This search looks for the biaxial strain in the (001) plane at which the mean nearest-neighbour distance of Ta2VMn (P2/m) comes to 2.6449 Å, within 0.0030 Å, using MACE-MPA-0 in MACE 0.3.16. Only the settings -2, -1, 0, +1 and +2 % are available for runs.

A first run at 0 % returns 2.6308 Å. The current result is too low, and stretching a crystal usually moves its atoms apart. The next run therefore uses +2 % and yields 2.6586 Å. A linear estimate from the last two runs puts the target near +1.0 %. We run at +1 %, the closest available setting, and obtain 2.6445 Å. With the result inside the tolerance around the target of 2.6449 Å, the search finishes after three runs.